Among 8 crystals of space group Imm2, one is sought whose effective hole mass equals 0.35 mₑ to within 0.08 mₑ. Calculations with LAK in VASP 6.6.1 are made for a single candidate at a time. Prior to these calculations, all structures had been relaxed using PBE.

The minimum direct gap of each candidate is known from earlier calculations and is listed below.

```
candidate    minimum direct gap (eV)
ZrTi2GeO8                       2.12
Al3As2P                         2.33
LuScTa2O8                       4.06
ZrHfTi2O8                       3.01
Al6GaAs6P                       2.11
Al4GaIn2Sb7                     0.94
ScTa2AlO8                       3.43
SnPb4Te4Se                      0.81
```

The choice is guided by earlier results for crystals of space group Imm2, in which a larger minimum direct gap usually accompanies a larger effective hole mass.

The search starts with ZrTi2GeO8, which gives 1.99 mₑ. With the value above the target, a candidate with a smaller minimum direct gap is needed, and SnPb4Te4Se (0.81 eV) gives 0.11 mₑ. Drawing a straight line through the two latest results gives a minimum direct gap of about 0.98 eV. Al4GaIn2Sb7, with 0.94 eV, is the nearest of those remaining and gives 0.15 mₑ. The result lies below the target. The next choice, Al6GaAs6P, has a larger minimum direct gap of 2.11 eV and gives 0.29 mₑ. The result is within tolerance of the target, which identifies this as the crystal sought.